The task is to find the thickness of a film with (110) faces at which the mean nearest-neighbour distance of TiAlCu2 (P4mm) reaches 2.508 Å, within 0.001 Å. Each run is a PBE calculation in the unnamed plane-wave code. The workflow accepts 4.1, 6.2, 8.3 and 10.3 Å as settings and no others.

The first run, at 6.2 Å, gives 2.503 Å.

Too low, but a single run cannot show which way to move. The second run, at 10.3 Å, yields 2.513 Å.

The target lies between the results at 6.2 Å and 10.3 Å, so the next run is at 8.3 Å, between them. It gives 2.508 Å.

This is within the tolerance of the target, and the search ends after three runs.